# Finding the biaxial strain in the (010) plane that gives Ta3Al5 (Pmmm) a desired density

This section seeks the biaxial strain in the (010) plane at which Ta3Al5 (Pmmm) attains a density of 8.520 g/cm³, to within 0.020 g/cm³, using r2SCAN as implemented in VASP. Calculations are available only at -1.2, 0, +1.2 and +2.4 %, so the answer can be given only in terms of these settings.

A first calculation at 0 % gives a value of 8.739 g/cm³.
The present value is too high. Given that stretching a crystal usually lowers its density, the appropriate step is towards +1.2 %, and the run at that setting returned 8.638 g/cm³.
Drawing a straight line through the two most recent runs places the target at roughly +2.6 %, so the next run is made at the nearest available setting, +2.4 %, and gives 8.531 g/cm³.
This falls within the tolerance around the target of 8.520 g/cm³, so the search closes after three runs.